Which of these 12 crystals of space group C2/m has a minimum direct gap of 2.842 eV, within 0.100 eV? We calculate the minimum direct gap with TASK in GPAW 26.7.0, one candidate at a time. Before these calculations, the structures had been relaxed with r2SCAN, which is not the method used for the values here. The table below lists the mean atomic mass of each candidate, which is already known.

| candidate | mean atomic mass (u) |
|---|---|
| Ge3SnTe4 | 105.9 |
| Sc2S3 | 37.2 |
| HfTiSn2S8 | 60.0 |
| YInN2 | 57.9 |
| Ge3Te2Se | 92.0 |
| Ge8Te3Se2S3 | 76.1 |
| HfTiPt2S8 | 72.7 |
| Sc2Si2O7 | 23.5 |
| Si3Ge2 | 45.9 |
| YAlN2 | 36.0 |
| YGaN2 | 46.7 |
| Sc2AlIn3N6 | 45.4 |

The search is guided by a trend seen in earlier results for crystals of space group C2/m, where a higher mean atomic mass mostly goes with a smaller minimum direct gap.

For Ge3Te2Se, our first candidate, the calculation gives 0.219 eV. The result is below the target, so the next candidate should have a lower mean atomic mass. We take YInN2, whose mean atomic mass is 57.9 u, and get 2.333 eV. The linear estimate gives a mean atomic mass of about 49.7 u. The nearest candidate left is YGaN2, whose mean atomic mass is 46.7 u, and its result is 2.836 eV. This crystal meets the target of 2.842 eV within the tolerance, so it is the one we were looking for. The search took three runs.